For MoTeSe (P-6m2), the biaxial strain in the (0001) plane was sought at which the mean nearest-neighbour distance equalled 2.5892 Å to within 0.0009 Å. The mean nearest-neighbour distance was calculated with LDA using GPAW 26.7.0. Runs were possible only at the following settings: -1, 0, +1 and +2 %.

The initial setting was 0 %, for which 2.5952 Å was obtained.

The current value was too high, and because stretching a crystal usually moves its atoms apart, the search turned to the side this implied. At −1 % the result was 2.5894 Å. As this was within the tolerance, the search stopped at that point.